Which of 12 crystals of space group P4/mmm has a density of states near the Fermi level of 0.075 states/eV per atom, within 0.010 states/eV per atom? Candidates are calculated one after another with r2SCAN+rVV10, run in VASP 6.6.1. Relaxation of the structures was done earlier, with r2SCAN, a different method. Known in advance for all candidates is the mean atomic mass, given in the following table.

| candidate | mean atomic mass (u) |
|---|---|
| GaPt6Pb | 180.9 |
| Sc2AlGa | 46.7 |
| TaRuCN | 77.0 |
| K2TiWO6 | 40.6 |
| Al2CoRh | 54.0 |
| CsCu4Se3 | 78.0 |
| Ba2SnPbO6 | 69.7 |
| ScSb2S4I | 68.0 |
| Al2PtRh | 88.0 |
| Sr2ZrRuO6 | 46.4 |
| ZrTaGe2 | 104.4 |
| KRu2BiO6 | 54.6 |

Among crystals of space group P4/mmm, a higher mean atomic mass has mostly gone with a higher density of states near the Fermi level in earlier results. The choice is guided by this.

A first calculation, for ZrTaGe2, gives 0.497 states/eV per atom. Too high. Next comes K2TiWO6, whose mean atomic mass is lower (40.6 u). Result: 0.078 states/eV per atom. With this, a crystal matching the target of 0.075 states/eV per atom is identified. The search ends here.